Finding the strain along [010] under uniaxial stress that gives Ni4Pt4Si5Ge3 (Pm) a chosen volume per atom

We want the volume per atom of Ni4Pt4Si5Ge3 (Pm) to come to 13.89 Å³, give or take 0.01 Å³, by changing the strain along [010] under uniaxial stress. Each run is a calculation with PBEsol in VASP. Only the following settings are available for runs: 0, +1.2, +2.4 and +3.6 %.

The first run, at +2.4 %, gives 13.95 Å³. The value so far is too high. Since stretching a crystal usually gives it more volume, the next setting should be 0 %. The run at 0 % gives 13.88 Å³. Since this is within the tolerance, the search is finished after two runs.